We want to find the biaxial strain in the (001) plane at which ZnCdTe2 (Cm) has a mean nearest-neighbour distance of 2.6765 Å, to within 0.0020 Å, using r2SCAN in VASP 6.6.1. Runs are only possible at the following settings: -3, -1.5, 0, +1.5 and +3 %.

At 0 %, the first calculation yields 2.6998 Å. Our current value is too high. Physics points the way here: stretching a crystal usually moves its atoms apart. Following that, we moved to -3 % and obtained 2.6767 Å. With that, the result sits within the tolerance of the target, and the search closes after two runs.